**Finding the share of Ni replaced by Pt that gives YNiSb (half-Heusler) a chosen mean nearest-neighbour distance**

The question here is at which share of Ni replaced by Pt the mean nearest-neighbour distance of YNiSb (half-Heusler) reaches 2.7536 Å, within 0.0060 Å. We answer it with PBE calculations in the unnamed code. The available settings are limited to 0, 25, 50, 75 and 100 %.

The first calculation is done at 100 %. It comes out at 2.8660 Å. The first run already used a setting at one end of the range, and its result came out too high. That leaves only the settings on one side, so the next run uses 75 %, which gives 2.8097 Å. Drawing a straight line through the last two results, we expect the target near 50 %. We take the closest available setting, 50 %, and get 2.7938 Å. We are heading in the right direction, just not far enough yet. At 25 % the result is 2.7766 Å. The change helped but fell short, so we continue in the same direction to 0 %, which yields 2.7554 Å. The result is close enough to the target, so we are done after five runs.